For Ta2O5 (Cmmm), the biaxial strain in the (001) plane is varied until the density is 7.77 g/cm³ within 0.03 g/cm³. Each run is a PET-MAD-S 1.6 calculation in UPET 0.3.1. Possible settings: -3.6, -2.4, -1.2 and 0 % only.

At 0 % the result is 7.60 g/cm³. Current result too low, and stretching a crystal usually lowers its density, so the search moves to −1.2 %. Result: 7.78 g/cm³.

This is within the tolerance, so the search ends. Interpolated between runs, the point of exactly 7.77 g/cm³ lies near −1.13 %.